Among 16 crystals that contain tantalum, the target is a density of 7.00 g/cm³ to within 0.30 g/cm³. Calculations use PET-OMat-S in UPET and treat one candidate at a time. The mean atomic mass of each candidate is already known and listed below.

<table>
<tr><th>candidate</th><th>mean atomic mass (u)</th></tr>
<tr><td>Ta3NbC4 (P4/mmm)</td><td>85.5</td></tr>
<tr><td>HfTaO4 (P-42_1m)</td><td>70.6</td></tr>
<tr><td>Ta4NbMo (C2/m)</td><td>152.1</td></tr>
<tr><td>TiTa4VC4 (C2/m)</td><td>87.1</td></tr>
<tr><td>TaMn3Zn4 (Cmmm)</td><td>75.9</td></tr>
<tr><td>Li2TaPO6 (R-3)</td><td>32.2</td></tr>
<tr><td>Li2Ta3NbAg2O12 (R3)</td><td>52.9</td></tr>
<tr><td>Ta3W5 (Pmmm)</td><td>182.8</td></tr>
<tr><td>Ta3RuO8 (Cmmm)</td><td>64.3</td></tr>
<tr><td>TaVAl2O8 (Cm)</td><td>34.5</td></tr>
<tr><td>TaNbWMo3 (Cmm2)</td><td>124.3</td></tr>
<tr><td>NaTaO3 (cubic perovskite)</td><td>50.4</td></tr>
<tr><td>Ta6AlGa (Pm-3)</td><td>147.8</td></tr>
<tr><td>Ta5CrC6 (C2/m)</td><td>85.7</td></tr>
<tr><td>TaVO4 (I4_1md)</td><td>49.3</td></tr>
<tr><td>TaMn6Al3As3 (P-6m2)</td><td>62.8</td></tr>
</table>

Earlier results for crystals that contain tantalum show that those with a higher mean atomic mass mostly have a higher density. This guides the choice of candidates.

First, TaVAl2O8 is calculated. Its density is 4.93 g/cm³.

Since the value is below the target, the next candidate has a higher mean atomic mass: TaMn6Al3As3 at 62.8 u, giving 7.44 g/cm³.

Linear estimate from the last two results: a mean atomic mass of about 57.8 u. Nearest remaining candidate: Li2Ta3NbAg2O12 (52.9 u). Result: 7.37 g/cm³.

To bring the value down, TaVO4 is chosen for its lower mean atomic mass of 49.3 u. It yields 7.10 g/cm³.

This crystal fits the requirement within the tolerance, which completes the search after four runs.